### Finding the biaxial strain in the (100) plane that gives SnO (Pmn2_1) a chosen volume per atom

We seek the biaxial strain in the (100) plane at which SnO (Pmn2_1) has a volume per atom of 18.83 Å³, to within 0.03 Å³. The answer comes from r2SCAN+D3(BJ) calculations run in VASP 6.6.1. The accessible settings are limited to -1.5, -1, -0.5 and 0 %.

The initial run is made at 0 % and gives 19.19 Å³. Because stretching a crystal usually gives it more volume, the search can respond to a value that is too high in a definite way. It continues with -0.5 %. That run gives 19.02 Å³.

A linear estimate from the last two results points to about -1.06 %. The closest setting that can be used is -1 %. It yields 18.85 Å³. This meets the target of 18.83 Å³ within the tolerance. Three runs were needed in total.